### Choosing the biaxial strain in the (0001) plane for a wanted in-plane stress of AlGa2N3 (P3m1)

Target: an in-plane stress of -7.6 GPa for AlGa2N3 (P3m1), within 1.0 GPa. The biaxial strain in the (0001) plane is varied in PBEsol runs with Quantum ESPRESSO. The only available settings are -2, -1, +1 and +2 %.

Starting at -1 % gives -4.5 GPa. The current result is too high. This points to -2 %, because more stretching needs more tensile stress, and the run at -2 % gives -9.4 GPa. No setting meets the target -7.6 GPa. The neighbouring settings -2 % and -1 % bracket it without either result falling within tolerance, and -2 % comes closest with -9.4 GPa. Linear interpolation between them puts the target near -1.6 %.